We search 11 crystals of four elements for one with an effective electron mass of 0.26 mₑ. A deviation of up to 0.02 mₑ is accepted. Each candidate is calculated in turn with PBEsol in the unnamed code. The following table lists the band gap of the candidates. Each value is taken from earlier calculations.

<table>
<tr><th>candidate</th><th>band gap (eV)</th></tr>
<tr><td>BaSrZr2O6 (P4/mmm)</td><td>3.23</td></tr>
<tr><td>KNa2AsO4 (I-42m)</td><td>3.63</td></tr>
<tr><td>Ba2SrTi3O9 (Pm)</td><td>2.06</td></tr>
<tr><td>Sr2CdSe2F2 (P-4m2)</td><td>1.90</td></tr>
<tr><td>Ba3Zr2TiO9 (P-3m1)</td><td>2.56</td></tr>
<tr><td>Mg2HfTiO6 (P4/mmm)</td><td>1.16</td></tr>
<tr><td>RbGaSbH (P3m1)</td><td>0.70</td></tr>
<tr><td>Na2LiCuTe2 (P-6m2)</td><td>0.72</td></tr>
<tr><td>HfZnGa2N4 (I-42m)</td><td>2.17</td></tr>
<tr><td>Ba2TiSnO6 (Amm2)</td><td>2.28</td></tr>
<tr><td>Ba2TiPbO6 (Fm-3m)</td><td>1.62</td></tr>
</table>

Within crystals of four elements, crystals with a larger band gap mostly show a larger effective electron mass. This comes from earlier results. It guides which candidate we try.

1. The first candidate is Ba2TiSnO6. Its effective electron mass comes out at 0.42 mₑ.
2. This result is too high. A crystal with a smaller band gap is tried next. That is Ba2TiPbO6, with a band gap of 1.62 eV. It gives 0.37 mₑ.
3. The value lies above the target. So the next candidate should have a smaller band gap. We take Mg2HfTiO6, whose band gap is 1.16 eV. The result is 0.27 mₑ.

This is within the tolerance of the target. This crystal is the one we were looking for.